Selection of crystals that contain arsenic by density

Which of 9 crystals that contain arsenic has a density of 5.45 g/cm³, to within 0.06 g/cm³? To answer this, the density is calculated for individual candidates in turn, using HSE12 in VASP 6.6.1. For all candidates, the mean atomic mass is available in advance, as given in the following table.

| candidate | structure | mean atomic mass (u) |
|---|---|---|
| MgGeAsP | I2_12_12_1 | 50.71 |
| Mg2Ge2SbAs2P | C2 | 62.06 |
| Mg2SiSnAs4 | I-4 | 61.89 |
| MgGeSbAs | I2_12_12_1 | 73.40 |
| GaCdAsSe | R3m | 84.01 |
| Al2GaCd3As3Se3 | Cm | 76.88 |
| MgSiAs2 | I-42d | 50.56 |
| MgSnAs2 | I-42d | 73.21 |
| AlCdAsSe | R3m | 73.32 |

Previous results for crystals that contain arsenic suggest that a higher mean atomic mass is mostly accompanied by a higher density. The next candidate is chosen on this basis.

The search begins with MgGeSbAs. Its density is calculated as 4.43 g/cm³. The result lies below the target, so GaCdAsSe is taken next because of its higher mean atomic mass of 84.01 u. It gives 5.49 g/cm³. This is the crystal in question, and no further candidates are examined.